Which of 12 crystals that contain tin has a band gap of 4.116 eV, within 0.100 eV? The band gap is calculated for one candidate at a time with HSE06@PBE in GPAW 26.7.0. The calculations start from structures that had been relaxed with r2SCAN. For all candidates, the mean atomic mass is known in advance, as given in the following table.

| candidate | mean atomic mass (u) |
|---|---|
| GeSnO4 (I4_1/a) | 43 |
| TaSn2BiO6 (Amm2) | 72 |
| SiGeSn4O8 (P3m1) | 50 |
| Ge3SnO8 (C2) | 39 |
| SiGeSn2O8 (P1) | 39 |
| HfGe2SnO8 (P2) | 48 |
| Ba4SnPbO8 (Cmmm) | 72 |
| Sn4Se7S (C2) | 88 |
| Zn2SnF6 (P-62m) | 40 |
| Li2MgSnS4 (Pc) | 36 |
| HfSnSO2 (P4/mmm) | 72 |
| KLaSn2O6 (I-42m) | 51 |

In crystals that contain tin, as earlier results show, those with a higher mean atomic mass mostly have a smaller band gap. The search is directed accordingly.

A first calculation for Ba4SnPbO8 yields 3.209 eV. Since the result is too low, the next candidate should have a lower mean atomic mass. We choose KLaSn2O6, with 51 u, and obtain 3.348 eV. Because this is too low, the search moves to Ge3SnO8, a crystal with a lower mean atomic mass of 39 u. Its result is 4.706 eV. From the last two results, a linear estimate suggests a mean atomic mass of about 44 u. We therefore calculate GeSnO4, whose mean atomic mass of 43 u is the closest left, and obtain 3.035 eV. A linear estimate from the last two results places the target near a mean atomic mass of 40 u. The closest remaining candidate is Zn2SnF6 (40 u), which yields 4.060 eV. The search thus ends with this crystal, which meets the target within the tolerance.